Which of these 9 point defects in crystals that contain aluminium has a maximum gap near the Fermi level of 1.56 eV, within 0.10 eV? The maximum gap near the Fermi level is calculated with PBEsol in the unnamed code, one candidate at a time. From earlier calculations, the candidates have the following values of distance to the site's neighbours:

| candidate | crystal structure | defect | mean distance to neighbours (Å) |
|---|---|---|---|
| AlN | wurtzite | Se-doped, cell of 48 atoms | 2.328 |
| AlAs | zinc blende | Pb-doped, cell of 54 atoms | 2.726 |
| AlP | zinc blende | Cl-doped, cell of 54 atoms | 2.639 |
| AlGaInSb3 | Cm | Ge-doped, cell of 36 atoms | 2.537 |
| Sc2AlGaN4 | I-4 | Ge-doped, cell of 32 atoms | 1.887 |
| LaAlO3 | R-3c | Lu-doped, cell of 40 atoms | 2.638 |
| AlSb | zinc blende | Pb-doped, cell of 54 atoms | 2.914 |
| AlCuS2 | I-42d | Ge-doped, cell of 32 atoms | 2.409 |
| Al2O3 | R-3c | Se-doped, cell of 40 atoms | 2.199 |

In earlier results for point defects in crystals that contain aluminium, the ones with a larger distance to the site's neighbours have mostly had a smaller maximum gap near the Fermi level. We use this to pick the next candidate.

Starting with Lu-doped LaAlO3, we get 4.17 eV. Since that is too high, we pick Pb-doped AlSb, whose distance to the site's neighbours is larger at 2.914 Å. Its result is 0.24 eV. A linear estimate from the last two results points to a distance to the site's neighbours of about 2.821 Å. The closest remaining candidate is Pb-doped AlAs, at 2.726 Å, and it gives 0.70 eV. Too low. We move to a smaller distance to the site's neighbours and try Cl-doped AlP (2.639 Å), which gives 1.46 eV. So this is the crystal we were looking for.